## Identification among crystals that contain aluminium of a crystal with a given minimum direct gap

From a set of 12 crystals that contain aluminium, a crystal with a minimum direct gap of 1.21 eV (tolerance 0.10 eV) is sought. The calculations are carried out with LAK in VASP, for one candidate at a time.

For each candidate, the mean nearest-neighbour distance is available from earlier work and appears in the table below.

```
candidate,mean nearest-neighbour distance (Å)
Al3AsPN (Imm2),2.197
GaAlAs2 (P-4m2),2.485
GaAlSb2 (P-4m2),2.711
TiAlAu (half-Heusler),2.650
Al2SbP (P-4m2),2.499
ScAl3N4 (P-43m),1.941
Al5BAs6 (P3m1),2.383
GaAlP2 (P-4m2),2.381
ScAlN2 (P3m1),1.947
Al3As2P (I-4m2),2.438
GaAlN2 (P-4m2),1.918
Al6AsN5 (P31m),1.943
```

For crystals that contain aluminium, previous results show a tendency for the minimum direct gap to be smaller where the mean nearest-neighbour distance is larger. This is used to guide the search.

The first candidate is GaAlN2, whose minimum direct gap comes out as 3.63 eV.

Too high, so Al3As2P is tried next, with a larger mean nearest-neighbour distance of 2.438 Å. Its result is 2.53 eV.

With the value too high, GaAlSb2 is chosen next for its larger mean nearest-neighbour distance of 2.711 Å. The calculation returns 0.85 eV.

The straight line defined by the last two results meets the target at a mean nearest-neighbour distance of approximately 2.652 Å. The next calculation is therefore for TiAlAu, whose mean nearest-neighbour distance of 2.650 Å is the closest available, and it gives 1.14 eV.

This is close enough to the target of 1.21 eV, and the search concludes with this crystal after four runs.